Which of the 10 crystals of space group P2/m has a density of 6.0 g/cm³? A result within 0.2 g/cm³ is accepted, and the density is obtained for each candidate separately from PBEsol calculations in GPAW 26.7.0.

The search is guided by the mean atomic mass, which is known for each candidate and given in the table below.

```
candidate	mean atomic mass (u)
NiAgSe2S2	64.77
TaNbSb4	126.82
TaPt2SnTe8	142.55
MnCr3S4	42.40
Mg2ZnCu3S6	41.42
CsLuSeS	104.73
Ag3RhSn4	112.67
ZrTa2Mo3C6	67.75
Ge5C	62.53
TiV3O8	27.39
```

Earlier results for crystals of space group P2/m show a tendency for a higher mean atomic mass to go with a higher density, and this tendency guides the search.

1. The first candidate is Ge5C, and its density is found to be 5.5 g/cm³.
2. This is too low, so a crystal with a higher mean atomic mass is taken next: ZrTa2Mo3C6, whose mean atomic mass is 67.75 u. It gives 10.4 g/cm³.
3. As the result is too high, NiAgSe2S2 is taken next, its mean atomic mass of 64.77 u being lower. The calculation gives 5.9 g/cm³.

Since the target of 6.0 g/cm³ is met within the tolerance, this crystal is taken as the answer.